Matching a wanted Young's modulus within crystals that contain tungsten

Goal: find, among 10 crystals that contain tungsten, one with a Young's modulus of 302.88 GPa (±10.00 GPa). Each candidate is calculated in turn with PET-OMAD-S in UPET 0.3.1.

Earlier calculations give the formation energy of each candidate:

| candidate | structure | formation energy (eV/atom) |
|---|---|---|
| NbW2CN2 | C2 | -0.6295 |
| W3MoSi8 | Cmmm | -0.4838 |
| TaW2Si3Ge3 | Cm | -0.2672 |
| NbAl2W5 | P-4m2 | -0.0635 |
| Nb2W3 | Fmmm | -0.0099 |
| TaWCN | P31m | -0.6849 |
| Ta3VW2N6 | Pmm2 | -1.0492 |
| ZrTiTa2W2 | Pmna | 0.1731 |
| TaWMo10 | I4/mmm | -0.0411 |
| Hf3WCN3 | P4mm | -1.2704 |

Among crystals that contain tungsten, those with a higher formation energy have mostly had a lower Young's modulus in earlier results. That guides which candidate to try.

I started with W3MoSi8. Its Young's modulus comes out as 395.36 GPa. Above the target. A higher formation energy is tried with NbAl2W5 (-0.0635 eV/atom), which gives 297.64 GPa. So this one matches 302.88 GPa, and the search ends here.